At which thickness of a film with (10-10) faces does the minimum direct gap of LiCl (wurtzite) come to 6.490 eV, within 0.010 eV? Calculations with r2SCAN in VASP are used to answer this. Each structure had first been relaxed with PBE. Calculations are available only at the following settings: 3.4, 6.8, 10.2 and 13.6 Å.

The first setting tried is 6.8 Å, and the value there is 6.584 eV.
Too high so far. To find out which way to move, a second run is made at 10.2 Å, and it yields 6.490 eV.
This value is acceptable, being within the tolerance, and the search concludes with two runs in all.